I look among 10 crystals that contain arsenic for one with an effective hole mass of 0.22 mₑ, to within 0.01 mₑ. Each candidate is calculated in turn with PBE+D3 in CP2K 2026.2.

From earlier calculations I already have the band gap of each candidate:

```
candidate           band gap (eV)
Al2AsP (R3m)                1.466
AlIn2AsP2 (P3m1)            0.485
AlGaInAs3 (Cm)              0.403
Al2In3As4P (R3m)            0.308
GaAlAs2 (P-4m2)             0.938
AlGa4InAs6 (C222)           0.311
Al5InAs2P4 (Cm)             1.092
Al3Ga4As6P (I-4m2)          0.920
Al3InSb2As2 (Pmm2)          0.392
AlGa2As3 (Imm2)             0.762
```

My choice follows earlier results for crystals that contain arsenic, in which a larger band gap mostly came with a larger effective hole mass.

I begin with Al5InAs2P4 and get 0.28 mₑ.

The result is too high. Next is AlGa2As3, with a band gap of 0.762 eV, which is smaller. It gives 0.12 mₑ.

Linear estimate: a band gap of about 0.968 eV. Among the remaining crystals GaAlAs2 comes closest at 0.938 eV. It gives 0.14 mₑ.

No match found. I made three runs in total. The data so far and the search rule suggest the crystal should have a band gap from 0.938 eV to 1.092 eV, but every candidate left untried falls outside that range. The closest was Al5InAs2P4 (0.28 mₑ).